We have 10 crystals of space group P3 and want one with a density of 4.74 g/cm³, allowing 0.30 g/cm³. Calculations with SevenNet-l3i5 in SevenNet are made for one candidate at a time.

We start from the mean atomic mass of the candidates, known in advance and given in the following table.

```json
[
  {"candidate": "SrAlGaGe2O8", "mean atomic mass (u)": 35.2},
  {"candidate": "Ta3V3C2N", "mean atomic mass (u)": 81.5},
  {"candidate": "SiGe2SnO8", "mean atomic mass (u)": 35.0},
  {"candidate": "Hf3Ta3C2N", "mean atomic mass (u)": 124.0},
  {"candidate": "AlGaI6O18", "mean atomic mass (u)": 44.1},
  {"candidate": "ZrSiGe2O8", "mean atomic mass (u)": 32.7},
  {"candidate": "Si3CO8", "mean atomic mass (u)": 18.7},
  {"candidate": "SiGe2PbO8", "mean atomic mass (u)": 42.4},
  {"candidate": "Si3SnO8", "mean atomic mass (u)": 27.6},
  {"candidate": "TiSi3O8", "mean atomic mass (u)": 21.7}
]
```

A useful guide comes from earlier results for crystals of space group P3. Those with a higher mean atomic mass mostly have a higher density, so we pick candidates with this in mind. Starting with Si3CO8, we obtain 2.28 g/cm³. The value lies below the target. Moving to a higher mean atomic mass, we calculate SrAlGaGe2O8, whose mean atomic mass is 35.2 u, and get 3.79 g/cm³. The last two results, joined by a straight line, reach the target at a mean atomic mass of roughly 45.6 u. AlGaI6O18, with 44.1 u, is the nearest candidate left, and its result is 4.84 g/cm³. That is close enough to the target of 4.74 g/cm³, so this crystal is our answer.